The question here is which of 10 crystals that contain tin has a band gap of 4.145 eV, within 0.200 eV. The band gap is calculated with PBE0 in VASP, for one candidate at a time. The crystal structures used here had been relaxed beforehand with PBE. Each candidate's mean atomic mass is known beforehand, as the following table shows.

\begin{tabular}{lrr}
\hline
candidate & structure & mean atomic mass (u) \\
\hline
HfSiSn2O8 & P-1 & 48 \\
Si4SnC5 & I-4m2 & 29 \\
Ge13Sn & Cm & 76 \\
SnO2 & P6\_222 & 50 \\
Cs2SnPbBr6 & P4/mmm & 107 \\
Rb2CdSnI6 & P4/m & 116 \\
Ba2SnPbO6 & Fm-3m & 70 \\
HfSnS4 & Imma & 71 \\
ZnSnAs2 & P3m1 & 83 \\
Si3SnO8 & C2 & 28 \\
\hline
\end{tabular}

Earlier results for crystals that contain tin show that those with a higher mean atomic mass mostly have a smaller band gap. This guides the choice among the candidates.

The first candidate is Rb2CdSnI6, whose band gap comes out as 2.237 eV.

Since the result falls short of the target, we turn to a lower mean atomic mass and take ZnSnAs2, with 83 u, which gives 0.517 eV.

With ZnSnAs2 the result moves away from the target rather than towards it. The mean atomic mass is thus not all that matters, though it still guides the further search. To raise the result, a crystal with a lower mean atomic mass is chosen, namely Si3SnO8 at 28 u, and it yields 6.046 eV.

On a linear estimate from the last two results, the target corresponds to a mean atomic mass of roughly 47 u. The closest remaining candidate is HfSiSn2O8, at 48 u, which yields 4.717 eV.

Joining the last two results by a straight line suggests a mean atomic mass of about 57 u for the target. Among the crystals not yet calculated, SnO2, with 50 u, lies nearest, and its result is 4.278 eV.

The value lies within the tolerance, so this is the crystal the search was meant to find.